The target is a density of 12.563 g/cm³ for TaFeSb (half-Heusler), to within 0.100 g/cm³. Runs with rSCAN in VASP 6.6.1 at different values of the share of Sb replaced by Bi are used to locate it. The calculations are restricted to the following settings: 0, 25, 50, 75 and 100 %.

A first calculation at 75 % gives a value of 12.996 g/cm³. The value is above the target. Since one run alone does not indicate the direction, we try 25 %, which gives 12.034 g/cm³. Based on a linear estimate through the last two runs, the target should lie at about 52 %. At 50 %, the nearest available setting, the result is 12.525 g/cm³. This is within the tolerance of the target, so the search ends here.